Objective: the biaxial strain in the (0001) plane at which Mo2TeSe3 (P3m1) has a volume per atom of 20.539 Å³, to within 0.050 Å³. Method: PBE+D3(BJ) as implemented in the unnamed plane-wave code. Calculations are available only at the following settings: -1.5, -0.75, 0, +0.75 and +1.5 %.

The search starts at +0.75 %, giving 21.017 Å³. The result so far is too high. Given that stretching a crystal usually gives it more volume, 0 % is chosen next and yields 20.769 Å³.

The linear estimate is -0.70 %. The nearest setting, -0.75 %, is calculated next and gives 20.524 Å³. As this is within tolerance of the target value, no further runs are needed.